## HfC (rock salt): finding the share of Hf replaced by Nb that gives a target Poisson's ratio

At which share of Hf replaced by Nb does the Poisson's ratio of HfC (rock salt) come to 0.260, within 0.003? We answered this with PET-OMAD-S calculations in UPET. Only 0, 25, 50, 75 and 100 % are available as settings for the runs.

At 25 %, the result is 0.228. Too low. The next run, at 50 %, shows which way to go: it gives 0.240.

A straight line through the last two runs reaches the target at about 92 %. The nearest available setting is 100 %, which gives 0.284. A straight line through the last two runs points to about 73 %. The run at 75 %, the nearest setting, gives 0.258. This is within the tolerance, and the search ends.